## Which of the crystals of space group I2_12_12_1 has the wanted maximum zone-centre phonon frequency without LO shift

Among 15 crystals of space group I2_12_12_1, we look for a maximum zone-centre phonon frequency without LO shift of 408 cm⁻¹, within 20 cm⁻¹. Calculations with MACE-MPA-0 in MACE handle one candidate at a time. Previous work has computed the mean nearest-neighbour distance for each candidate. The table collects these values.

| candidate | mean nearest-neighbour distance (Å) |
|---|---|
| GaAuAsCl | 2.4291 |
| LaTiS2N | 2.3270 |
| ZnSiSbP | 2.4111 |
| GaAgAsCl | 2.4514 |
| LaTiSe2N | 2.3973 |
| Zn2HgTe3 | 2.7446 |
| MgZnGeO4 | 1.8411 |
| LiGaAsCl | 2.4020 |
| ZnCdSeO | 2.2010 |
| Zn2HgS3 | 2.4387 |
| ZnSnAsP | 2.4686 |
| ZnSiBiSb | 2.6559 |
| GaCuAsBr | 2.4284 |
| BeSnTeC | 2.1399 |
| AlAgSeS | 2.4005 |

Past calculations on crystals of space group I2_12_12_1 point to a trend. A larger mean nearest-neighbour distance mostly comes with a lower maximum zone-centre phonon frequency without LO shift. This guides the choice of candidates.

1. The first calculation is for GaAuAsCl. It yields 250 cm⁻¹.
2. That is too low, so the next candidate should have a smaller mean nearest-neighbour distance. The choice is ZnCdSeO, whose mean nearest-neighbour distance is 2.2010 Å. It gives 409 cm⁻¹.

It lies within the tolerance, so this is the crystal that was sought. The search took two runs.